To settle which biaxial strain in the (001) plane yields a volume per atom of 14.218 Å³ for Na2GeO3 (Cmc2_1), within 0.050 Å³, a series of PBEsol calculations was run in Quantum ESPRESSO. Runs are available at -3, -1.5, 0, +1.5 and +3 % and at no other settings.

At 0 %, the opening run comes out at 13.987 Å³. It is known that stretching a crystal usually gives it more volume. Since the value found so far is too low, the search shifts accordingly to +1.5 %, where the result is 14.235 Å³. This result is close enough to the target of 14.218 Å³, and the search stops. Between the runs, the value would hit exactly 14.218 Å³ at about +1.40 %.